The question is which of 10 films with (11-20) faces has a surface energy of 0.64 J/m², within 0.08 J/m². The surface energy is calculated for one candidate at a time with SevenNet-l3i5 in SevenNet 0.13.0. Earlier calculations provide the mean nearest-neighbour distance for all candidates. The table gives them.

```
candidate           crystal structure   film  mean nearest-neighbour distance (Å)
CoNiCu4(11-20)                   R-3m  5.7 Å                                 2.33
TiMoN2(11-20)                   P-6m2  5.7 Å                                 2.04
Al3In2As3P2(11-20)                R3m  8.2 Å                                 2.45
CoSe(11-20)                 NiAs type  7.1 Å                                 2.34
La2ScAlO6(11-20)                  R-3  5.6 Å                                 1.99
CaCd2P2(11-20)                  P-3m1  4.3 Å                                 2.63
TlSbTe2(11-20)                   R-3m  4.5 Å                                 2.95
ZnTe(11-20)                  wurtzite  6.5 Å                                 2.62
AlInCdO4(11-20)                   R3m  5.0 Å                                 1.96
ZrNbC2(11-20)                    R-3m  6.5 Å                                 2.16
```

Earlier results for films with (11-20) faces show a trend. Those with a larger mean nearest-neighbour distance mostly have a lower surface energy. This guides the choice of candidate. Candidate one is La2ScAlO6(11-20). The calculated value is 0.92 J/m². The target is lower. Hence TiMoN2(11-20) is tried, whose mean nearest-neighbour distance is larger at 2.04 Å. Its value is 2.01 J/m². The result for TiMoN2(11-20) moved away from the target. This runs against the rule of thumb. So the mean nearest-neighbour distance is not all that counts. The search goes on. Since the value is above the target, ZnTe(11-20) follows, its mean nearest-neighbour distance of 2.62 Å being larger. It returns 0.21 J/m². The linear estimate from the last two results is a mean nearest-neighbour distance of roughly 2.48 Å. Al3In2As3P2(11-20), with 2.45 Å, is the closest of those left, and its result is 0.58 J/m². This result meets the target of 0.64 J/m². The search ends with this crystal.